The strain along [0001] under uniaxial stress needed for a target transverse strain in LiTaO3 (R-3c)

We want the strain along [0001] under uniaxial stress at which LiTaO3 (R-3c) has a transverse strain of 0.364 %, to within 0.070 %. To find it we run CHGNet 0.3.0 in the chgnet package at several settings. Calculations can be done at -2, -1, +1 and +2 %, and at no other setting.

At +1 % the result is −0.371 %. The value so far is too low. Since a crystal that is stretched in one direction usually shrinks across it, the next setting to try is −1 %, which gives 0.364 %. This is within the tolerance, and the search is complete after two runs.